Using MACE-MPA-0 in MACE, we calculate the density of 9 crystals that contain phosphorus one after the other until one of them comes within 0.090 g/cm³ of 6.613 g/cm³.

Each candidate's mean atomic mass is already available and is shown in the table.

```
candidate         mean atomic mass (u)
AlIn4SbP4 (Cm)                   73.19
In4Sb2PN (R3m)                   93.47
CsNa2P (Heusler)                 52.47
Ga3AsP2 (P3m1)                   57.67
Hg2PCl (R3m)                    116.90
Al2Ga3InP6 (Cm)                  46.98
GaInP2 (P4/mmm)                  61.62
MgGePN (P3m1)                    35.48
Al6GaP7 (R3m)                    32.03
```

For crystals that contain phosphorus, earlier calculations show that the density is mostly higher where the mean atomic mass is higher. We made use of this trend when choosing candidates.

First we calculate MgGePN and obtain 3.518 g/cm³. The result is below the target. We therefore pick In4Sb2PN, whose mean atomic mass is higher at 93.47 u, and obtain 5.568 g/cm³. Since the value is too low, the next choice is Hg2PCl, with a higher mean atomic mass of 116.90 u. Its result is 6.614 g/cm³. This is within the tolerance of the target value, so this crystal is the one we wanted and no further candidates need to be checked.